Adjusting the thickness of a film with (100) faces to set the work function of Fe2As (P4/nmm)

In this section, the thickness of a film with (100) faces was sought at which the work function of Fe2As (P4/nmm) reached 4.560 eV to within 0.005 eV. The runs were made with PBE in VASP. Calculations could be performed at 3.7, 5.5, 7.3 and 9.2 Å, and at these settings alone.

At 7.3 Å, the first calculation yielded 4.538 eV.

As the result lay below the target and the direction was not yet known, a second run was made at 5.5 Å. This gave 4.491 eV.

Going the other way, to 9.2 Å, gave 4.561 eV, since the last step had led away from the target.

Since the value was within the tolerance, the search concluded, having required three runs in all.